Tuning the biaxial strain in the (0001) plane to reach a chosen mean nearest-neighbour distance in W4Se3S5 (P3m1)

Which biaxial strain in the (0001) plane brings the mean nearest-neighbour distance of W4Se3S5 (P3m1) to 2.4381 Å? We accept anything within 0.0009 Å. To find out, we run GFN1-xTB in tblite 0.8.0. The catch is that runs exist for -3, -2, -1 and 0 % and for nothing in between.

First try: 0 %. That gives 2.4440 Å. Right now we are too high. From physics, stretching a crystal usually moves its atoms apart. So the next run should use -1 %. That run gives 2.4377 Å. That is close enough to the target. The search took two runs.